Problem: at which strain along [111] under uniaxial stress does the band gap of AlAs (zinc blende) reach 1.29 eV, within 0.01 eV? I answer this with PBE calculations in Elk. The geometries come from a prior relaxation with PBEsol. For the calculations, I am limited to -3, -2, -1 and 0 %.

I start at 0 %, which gives 1.46 eV. Starting from the extreme setting gave a value that is too high, so I move inward to −2 %. The result is 1.29 eV. With 1.29 eV at −2 %, the target of 1.29 eV is reached, after two runs in total.